The following question is considered: at which pressure is a melting point of 2402 K obtained for Rh (fcc), within 20 K? It is answered by calculations with PBEsol in VASP 6.6.1. Melting points come from a machine-learned potential, with a correction to PBEsol. The settings open to calculation are restricted to 0, 2.5, 5, 7.5 and 10 GPa.

A value of 2493 K results from the first run, at 7.5 GPa. This exceeds the target, but one run alone does not reveal how the value responds to the setting. A second run at 2.5 GPa gives 2292 K. From a straight line through the two most recent results, the target is expected at about 5.2 GPa. At 5 GPa, the closest setting available, 2411 K is obtained. With this result the target of 2402 K is reached within the tolerance, and the search is ended.